**A crystal with a set c-axis Drude plasma energy among crystals that contain silver**

One at a time, 10 crystals that contain silver are calculated with PBEsol in the unnamed code until one reaches a c-axis Drude plasma energy of 5.4 eV, within 0.1 eV.

The Fermi velocity of every candidate is known from earlier calculations:

| candidate | mean Fermi velocity (×10⁵ m/s) |
|---|---|
| NiCu2Ag (P4mm) | 5.017 |
| AgRu (R-3m) | 3.729 |
| TiAlNiAg (P4mm) | 3.555 |
| AlCu2Ag (P-3m1) | 7.985 |
| CuAgIrRu (P3m1) | 4.730 |
| AgAu2Sn (P-6m2) | 7.565 |
| InAg2Au (P-3m1) | 10.378 |
| TiAgS2 (P-3m1) | 3.363 |
| NiAgRu2 (P4/mmm) | 3.171 |
| TiAl2Ag (I-4m2) | 3.801 |

For crystals that contain silver, earlier results show Fermi velocity and c-axis Drude plasma energy mostly rising together. A higher Fermi velocity therefore points to a higher c-axis Drude plasma energy. For InAg2Au, the first candidate, the c-axis Drude plasma energy comes out as 7.4 eV. The value exceeds the target, which points to a lower Fermi velocity. AgAu2Sn, with 7.565 ×10⁵ m/s, gives 6.5 eV. By a linear estimate from the last two results, the target lies near a Fermi velocity of 4.127 ×10⁵ m/s. The closest candidate left is TiAl2Ag (3.801 ×10⁵ m/s), which yields 5.4 eV. That matches the target of 5.4 eV, so this is the crystal sought. The search ends after three runs.